I want the biaxial strain in the (001) plane at which the volume per atom of CoNi3Si8 (Pm-3m) reaches 12.81 Å³, within 0.01 Å³. I calculate it with r2SCAN in VASP 6.6.1. My choice is limited to -0.5, 0, +0.5 and +1 %.

First run, at 0 %: 12.76 Å³. Current result: too low. Because stretching a crystal usually gives it more volume, the next setting is +1 %. It gives 12.87 Å³.

The last two points, joined by a straight line, put the target near +0.45 %. Closest available: +0.5 %. It gives 12.81 Å³. That meets the target of 12.81 Å³, and I end the search.